Among 14 crystals of three elements, the aim is to find a crystal with a longitudinal speed of sound of 5.431 km/s, within 0.200 km/s. The calculations use GFN1-xTB in tblite and treat one candidate at a time. The mean atomic mass of each candidate is already known and is listed below.

```
candidate,mean atomic mass (u)
B4As3P (P-43m),37.37
In3AsP2 (P6_3mc),80.22
Al3AsP2 (P3m1),36.30
B6PN5 (Cm),13.82
GaInAs2 (P3m1),83.60
Ga3InP4 (P-43m),55.99
Ti3CN2 (Immm),30.60
V5CN4 (I4/m),32.27
TaNbW12 (Cmmm),177.14
HfSi5N8 (F-43m),30.78
Al4SbP3 (P-43m),40.33
Al3In4P7 (R3m),54.07
TiRu3O8 (C2/m),39.92
TiSi3C4 (P-4m2),22.52
```

Since earlier results for crystals of three elements show that those with a higher mean atomic mass mostly have a lower longitudinal speed of sound, the mean atomic mass of each candidate offered a guide to where its longitudinal speed of sound would lie.

TiRu3O8 is calculated first. Its longitudinal speed of sound is 6.027 km/s. The result lies above the target. The next candidate therefore has a higher mean atomic mass: Al3In4P7, at 54.07 u, which gives 5.354 km/s. This crystal is the one that was looked for, and the search ends after two runs.